Finding the biaxial strain in the plane normal to [001] at which SnO2 (rutile) reaches a target pressure

We sought the biaxial strain in the plane normal to [001] at which the pressure of SnO2 (rutile) reaches -4.5 GPa, within 0.2 GPa, using LDA calculations in the unnamed plane-wave code. Only the settings +0.6, +1.2, +1.8, +2.4 and +3 % are accessible in the present set of runs.

Our initial setting of +1.2 % gives -2.4 GPa. At this stage the result was too high. It is known that stretching a crystal lowers the pressure in it, so +2.4 % was chosen next, giving -4.6 GPa. Since this result is within the tolerance, no further runs were needed. In total, the search took two runs.